# Finding the biaxial strain in its plane at which ZrHfSe4 (single layer) reaches a target film height

Using UPET with PET-OMAD-S, runs at several settings were made to find the biaxial strain in its plane at which the film height of ZrHfSe4 (single layer) is 3.07 Å, within 0.01 Å. Only the settings 0, +1, +2 and +3 % were available for the runs.

A first run was made at 0 % and gave 3.18 Å. Run one used an end setting and came out too high. That leaves settings on one side only. Next is +1 %, which gives 3.14 Å.

A linear estimate from the last two runs puts the target near +2.8 %, so I chose the nearest available setting, +3 %, where the result is 3.07 Å. This value is sufficiently close to the target, and so no further runs were needed.